Target: a density of states near the Fermi level of 0.333 states/eV per atom, with a tolerance of 0.010 states/eV per atom. Candidates: 11 crystals that contain nitrogen. Each is calculated in turn with r2SCAN in VASP.

The table below lists the volume per atom for each candidate, taken from earlier calculations.

| candidate | structure | volume per atom (Å³) |
|---|---|---|
| Ta2N | CdI2 type | 13.4 |
| Ti4CN3 | Cmmm | 9.7 |
| HfNbMo2N4 | P4/mmm | 10.6 |
| Ta2NbVN4 | P3m1 | 12.4 |
| TaMo2CN2 | Amm2 | 10.4 |
| ZrHfTiN3 | I4mm | 11.2 |
| TiPtN2 | R-3m | 10.5 |
| Ga4AsN3 | P3m1 | 13.8 |
| Zr4CN3 | Cmmm | 12.3 |
| Nb3AlN4 | Pm-3m | 10.6 |
| Nb3CN2 | Immm | 11.0 |

Earlier results for crystals that contain nitrogen point to a trend. A larger volume per atom mostly comes with a lower density of states near the Fermi level, so we pick candidates accordingly.

1. First up is Ga4AsN3, which gives 0.096 states/eV per atom.
2. The result is below the target, which points to a crystal with a smaller volume per atom. For ZrHfTiN3, with a volume per atom of 11.2 Å³, the value obtained is 0.332 states/eV per atom.

The result is close enough to 0.333 states/eV per atom, so we have found the crystal we were after.